Finding the strain along [1-100] under uniaxial stress that gives ScZnInO4 (R3m) a set effective hole mass

The task was to find the strain along [1-100] under uniaxial stress that brought the effective hole mass of ScZnInO4 (R3m) to 1.97 mₑ, within 0.01 mₑ. Calculations were done with PBEsol in VASP. Runs were possible only at -3, -1.5, 0, +1.5 and +3 %.

A first run at 0 % gave 1.92 mₑ.

As the value was too low and the direction unclear, we made a second run at -1.5 %. The result was 1.84 mₑ.

Following a straight line through the previous two runs to about +0.9 %, we ran at the nearest setting, +1.5 %, and obtained 1.97 mₑ.

The value was within the tolerance, which ended the search.